How to search crystals of two elements for a target density

Among 10 crystals of two elements, we look for one whose density comes to 3.85 g/cm³, allowing 0.20 g/cm³ either way. We calculate the density with PBE in the unnamed code, one crystal at a time. The following table gives the mean atomic mass of each candidate. These values are known before the search begins.

\begin{tabular}{lrr}
\hline
candidate & structure & mean atomic mass (u) \\
\hline
NbP & NiAs type & 61.9 \\
NiCu3 & P-6m2 & 62.3 \\
GaO4 & Pm-3m & 26.7 \\
Ru2Se & rutile & 93.7 \\
ZrO3 & P2\_1/m & 34.8 \\
Ge4S & Pmma & 64.5 \\
MgSi & P4/mmm & 26.2 \\
TaRu4 & P6\_3/mmc & 117.0 \\
HfO2 & P2\_1 & 70.2 \\
WC3 & Pmm2 & 55.0 \\
\hline
\end{tabular}

Earlier results for crystals of two elements show that those with a higher mean atomic mass mostly have a higher density as well. We can use this to guide our choice among the candidates.

1. The first candidate is WC3. Its density comes out as 9.06 g/cm³.
2. To bring the value down, a crystal with a lower mean atomic mass is needed. MgSi, with a mean atomic mass of 26.2 u, gives 2.51 g/cm³.
3. If we draw a straight line through the last two results, it reaches the target at a mean atomic mass of roughly 32.1 u. The closest remaining candidate is ZrO3 (34.8 u), which gives 4.40 g/cm³.
4. The last two results define a straight line, and that line meets the target at a mean atomic mass of about 32.3 u. Of the remaining candidates, GaO4, with 26.7 u, is the best match. It gives 3.74 g/cm³.

This lies close enough to 3.85 g/cm³, so the search ends with this crystal after four runs.